**Tuning the density of NiCuRu2 (Pmmm) by biaxial strain in the (001) plane**

The density of NiCuRu2 (Pmmm) is to reach 10.463 g/cm³, within 0.020 g/cm³, by a suitable choice of biaxial strain in the (001) plane. Calculations with PBE in SIESTA find it. The available settings are limited to -1.5, 0, +1.5 and +3 %.

A first run at 0 % yields 10.598 g/cm³.

With the value too high and given that stretching a crystal usually lowers its density, the search moves to +1.5 %. Result: 10.477 g/cm³.

This lies within the tolerance, so the search ends after two runs.